## Tuning the density of SiGeSn2O8 (Cmmm) by biaxial strain in the (001) plane

Calculations with rigid-ion Morse in LAMMPS were used to locate the biaxial strain in the (001) plane at which the density of SiGeSn2O8 (Cmmm) came to 5.970 g/cm³, within 0.020 g/cm³. Only the settings 0, +1.5, +3 and +4.5 % were available for the calculations.

The search began at 0 %, which gave 6.229 g/cm³.

The value obtained so far was too high. Since stretching a crystal usually lowers its density, the search moved to +3 %, which gave 5.982 g/cm³. With this value within the tolerance, the search ended.